The question is at which biaxial strain in the (001) plane the mean nearest-neighbour distance of Si2GeSn (P-4m2) reaches 2.494 Å, within 0.001 Å. Calculations with PET-OMat-S in UPET 0.3.1 answer it. Runs are available only at -1.5, -1, -0.5 and 0 %.

Starting at -1 %, the calculation gives 2.488 Å. So far the result is too low. Because stretching a crystal usually moves its atoms apart, the search moved to 0 %. That run gave 2.498 Å. A straight line through the last two results meets the target near -0.40 %. The run at -0.5 % gives 2.493 Å. This value lies close enough to the target of 2.494 Å. The search is complete.

The table below lists all runs described above, in the order in which they were made.

| strain (%) | mean nearest-neighbour distance (Å) |
|---|---|
| -1 | 2.488 |
| 0 | 2.498 |
| -0.5 | 2.493 |